Among 13 crystals that contain iodine, we look for one with a density of 3.48 g/cm³, within 0.05 g/cm³. The density is calculated for one candidate at a time with TPSS in VASP 6.6.1.

The mean atomic mass of every candidate is already known and is listed in the table below.

| candidate | structure | mean atomic mass (u) |
|---|---|---|
| Na2IBr | P4/mmm | 63.20 |
| Na4I3Br | Pm-3m | 69.07 |
| Cs2PdI2Br4 | I4/mmm | 105.07 |
| BaI2 | fluorite | 130.38 |
| Li6I3N | P-3m1 | 43.63 |
| Rb2TeI6 | Fm-3m | 117.77 |
| Na4IBr3 | Pm-3m | 57.32 |
| RbI | CsCl type | 106.18 |
| NaI | rock salt | 74.95 |
| LiI | rock salt | 66.92 |
| K2PtI6 | Fm-3m | 114.96 |
| BaPbAsI | Pmm2 | 136.59 |
| CsSrI3 | cubic perovskite | 120.25 |

In earlier results for crystals that contain iodine, the mean atomic mass and the density have mostly risen together, so that a higher mean atomic mass meant a higher density. The search follows this trend.

1. Starting with Rb2TeI6, we find a density of 4.11 g/cm³.
2. Too high, so we move to a lower mean atomic mass. The choice is NaI, whose mean atomic mass is 74.95 u, and its result is 3.61 g/cm³.
3. A straight line through the last two results puts the target at a mean atomic mass of about 63.82 u. Of the candidates left, Na2IBr comes nearest (63.20 u), and it gives 3.35 g/cm³.
4. Following a straight line through the latest pair of results gives a mean atomic mass of about 69.08 u. At 69.07 u, Na4I3Br is the closest candidate left, and it gives 3.47 g/cm³.

This is close enough to the target of 3.48 g/cm³, so this crystal is the one the search was looking for, found after four runs.